Goal: find which of 12 crystals of space group Amm2 comes to a mean nearest-neighbour distance of 1.93 Å, within 0.03 Å. I ran PET-MAD-S 1.6 in UPET 0.3.1, one candidate after another.

Known mean atomic mass of the candidates:

```
candidate	mean atomic mass (u)
Ga2In4Sb3As3	99.1
MgCdH3F	26.5
La2AuSi3Ge3	86.3
Cs2Pb2Br3Cl3	102.6
CsNa2S3	45.8
Ag5PS4Cl2	64.1
Zr3HfC3N	62.8
Sr2Bi2BrClO4	77.3
Y2Mg3Ag5	79.0
ZrTiVSi3	45.7
NbSe2F	67.5
K4Ag2BiSb	87.9
```

I chose the next candidate using a trend from earlier results for crystals of space group Amm2: where the mean atomic mass is higher, the mean nearest-neighbour distance is mostly larger as well.

For ZrTiVSi3, the first one I calculated, the mean nearest-neighbour distance is 2.62 Å.

Above the target, so I went to a lower mean atomic mass. MgCdH3F (26.5 u) gives 1.95 Å.

This crystal is the match, and the search is finished after two runs.